Calculations with PBE0@PBE in GPAW 26.7.0 are used, one candidate at a time, to find which of 11 crystals that contain cadmium has a band gap of 4.024 eV to within 0.090 eV. Prior to the calculations reported here, each structure was relaxed with PBEsol. For all candidates, the known mean atomic mass is given in the following table.

\begin{tabular}{lr}
\hline
candidate & mean atomic mass (u) \\
\hline
Mg2ZnCdO4 (P4mm) & 36.30 \\
ZrCdAu6Se4S2 (P1) & 126.10 \\
Cd2HgF6 (P-3m1) & 59.93 \\
Mg3Cd3TeS5 (P3m1) & 58.17 \\
CaY4CdSe8 (F-43m) & 81.42 \\
ZnCd2Te3 (I-4m2) & 112.17 \\
MgZn2CdS4 (P3m1) & 49.46 \\
ZnCd5S6 (R3) & 68.32 \\
CdS (NiAs type) & 72.23 \\
Cd5HgTe5S (Cm) & 119.39 \\
Mg3CdO4 (Amm2) & 31.17 \\
\hline
\end{tabular}

For crystals that contain cadmium, earlier results indicate that a higher mean atomic mass usually comes with a smaller band gap. The search uses this as a guide. With Mg3Cd3TeS5 as the first candidate, the result is 1.699 eV. The result is too low, so the next candidate should have a lower mean atomic mass: Mg2ZnCdO4, at 36.30 u, which gives 2.776 eV. Since the value is too low, a crystal with a lower mean atomic mass is chosen next. This is Mg3CdO4, with 31.17 u, and it gives 3.977 eV. Since the result is close enough to the target of 4.024 eV, this is the crystal sought, found after three runs.